The search covers 12 films with (100) faces and seeks a minimum direct gap of 2.2 eV, within 0.1 eV. Each step is one PBE calculation in VASP.

From earlier calculations, the candidates have the following mean nearest-neighbour distances:

| candidate | crystal structure | film | mean nearest-neighbour distance (Å) |
|---|---|---|---|
| Al2GaAs2P(100) | Imm2 | 8.0 Å | 2.39 |
| Ga4InP5(100) | Imm2 | 5.9 Å | 2.38 |
| KLaTi2O6(100) | I-42m | 5.5 Å | 1.99 |
| Ti2O3(100) | Pnma | 3.9 Å | 1.96 |
| GeO2(100) | rutile | 6.7 Å | 1.87 |
| Al2GaSb2As(100) | Imm2 | 4.3 Å | 2.51 |
| TiO2(100) | P4_2/mnm | 7.0 Å | 1.88 |
| Mg2Zn3O5(100) | C2/m | 13.6 Å | 2.08 |
| Na2BiSbO4(100) | C2 | 8.8 Å | 2.12 |
| In3Sb2P(100) | I-4m2 | 9.1 Å | 2.72 |
| Ga4InAs5(100) | Imm2 | 4.1 Å | 2.45 |
| Sc2GeTe2Se2(100) | Imm2 | 8.4 Å | 2.68 |

Earlier results for films with (100) faces show that those with a larger mean nearest-neighbour distance mostly have a smaller minimum direct gap. This guides the choice.

1. The first candidate is Na2BiSbO4(100). Its minimum direct gap comes out as 1.8 eV.
2. To raise the result, the next crystal has a smaller mean nearest-neighbour distance: Ti2O3(100), 1.96 Å, giving 0.6 eV.
3. Against the rule of thumb, the result for Ti2O3(100) lies further from the target. Mean nearest-neighbour distance alone does not decide the outcome, and the search goes on. Since the value is too low, the next candidate has a smaller mean nearest-neighbour distance: GeO2(100), with 1.87 Å. Result: 2.2 eV.

This matches the target of 2.2 eV, so this crystal is the one sought. The search ends after three runs.